The aim of this numerical experiment is to find, among 11 crystals that contain lithium, one whose band gap is 3.512 eV within 0.100 eV. The band gap is calculated with LDA in Quantum ESPRESSO, one candidate at a time. Values of the mean nearest-neighbour distance from earlier calculations are available for all candidates and are listed below.

| candidate | mean nearest-neighbour distance (Å) |
|---|---|
| LiIn (CsCl type) | 2.84 |
| LiF (rock salt) | 1.95 |
| LiCdAuSn (F-43m) | 2.86 |
| LiAgO (P6_3/mmc) | 2.07 |
| Li2Y (cubic Laves) | 3.02 |
| LiNbO3 (R3c) | 1.91 |
| Li3Zn2SbO6 (C2/m) | 2.04 |
| LiMgAs (half-Heusler) | 2.63 |
| NaLiZn3Te4 (F-43m) | 2.64 |
| LiIn2AgPt4 (P4/mmm) | 2.75 |
| KLi2BN2 (I4/mmm) | 1.82 |

The choice of candidate follows a trend seen in earlier results for crystals that contain lithium: where the mean nearest-neighbour distance is larger, the band gap is mostly smaller. For Li3Zn2SbO6, with which the search opens, the result is 2.748 eV. Because the last result is too low, we move to LiNbO3, whose mean nearest-neighbour distance of 1.91 Å is smaller. The calculation yields 3.475 eV. Since the value falls inside the tolerance, the search ends here with this crystal as the one sought.